## Biaxial strain in the (001) plane required for a given volume per atom of ZrWMo (Imma)

For ZrWMo (Imma), the biaxial strain in the (001) plane is sought at which the volume per atom equals 18.45 Å³ within 0.01 Å³. All runs use MACE-MPA-0 in MACE. Runs exist for -0.5, 0, +0.5 and +1 % only.

The first run, at 0 %, gives 18.53 Å³. At this point the value is too high. From physics, stretching a crystal usually gives it more volume, so −0.5 % comes next, with a result of 18.45 Å³. Here the result is close enough to 18.45 Å³ to fall within the tolerance, which ends the search.